At which strain along [0001] under uniaxial stress does the volume per atom of In2AsP (R3m) reach 27.258 Å³, within 0.010 Å³? Calculations with GFN1-xTB in tblite are used to find out. Calculations are available only at -1, -0.5, 0, +0.5 and +1 %.

The search begins at 0 %, which gives 27.239 Å³. The current result is too low, and stretching a crystal usually gives it more volume. This points to +1 % as the next setting. The run there gives 27.344 Å³. Between 0 % and +1 % the value crosses the target. A run at +0.5 %, within that interval, gives 27.291 Å³. No setting meets the tolerance. The target of 27.258 Å³ lies between the results for 0 % and +0.5 %, which are neighbouring settings, but neither result is close enough. The closer is 0 %, with 27.239 Å³. A straight line between the two results reaches the target at about +0.18 %.